Task: find the biaxial strain in the (0001) plane at which Mo2Te2SeS (P3m1) has a volume per atom of 22.70 Å³, give or take 0.07 Å³. Each run uses rev-vdW-DF2 in VASP. The available settings are -2, -1, 0, +1 and +2 %. No others can be run.

At 0 %, the starting point, the value is 22.01 Å³.

The current value is too low. It is known that stretching a crystal usually gives it more volume. This points towards +1 %, which gives 22.36 Å³.

Fit a straight line to the last two points. It meets the target at about +2.0 %. So the next run is at +2 %, the nearest setting, and gives 22.69 Å³.

The result falls within the tolerance. No further runs are needed.